The aim is to find the strain along [010] under uniaxial stress at which the volume per atom of MgCd2HgTe4 (Pm) reaches 34.451 Å³, within 0.009 Å³. Calculations with SevenNet-0+D3(BJ) in SevenNet are used. The available settings are limited to -2.25, -1.5, -0.75 and 0 %.

We start at -2.25 % and obtain 34.267 Å³. The result so far is too low. The search continues on the side indicated by the fact that stretching a crystal usually gives it more volume, with -1.5 % giving 34.334 Å³. The last two runs, joined by a straight line, point to about -0.19 %. The nearest setting, 0 %, gives 34.452 Å³. This lies within the tolerance, and the search is complete.

Summary of all runs in order of execution:

```
strain (%)  volume per atom (Å³)
-2.25                     34.267
-1.5                      34.334
0                         34.452
```